The strain along [010] under uniaxial stress at which Ge2N2O (Cmc2_1) attains a prescribed density

The target is a density of 4.405 g/cm³ for Ge2N2O (Cmc2_1), with a tolerance of 0.005 g/cm³. The strain along [010] under uniaxial stress is varied between runs, each calculated with PBEsol in GPAW. At settings other than 0, +1, +2 and +3 %, no runs could be done.

The first run, at +1 %, gives 4.467 g/cm³. The current result is too high, and stretching a crystal usually lowers its density. This fixes the side on which the next setting is chosen. At +3 % the calculation gives 4.408 g/cm³. This result is close enough to the target of 4.405 g/cm³, so the search stops here, after two runs in total.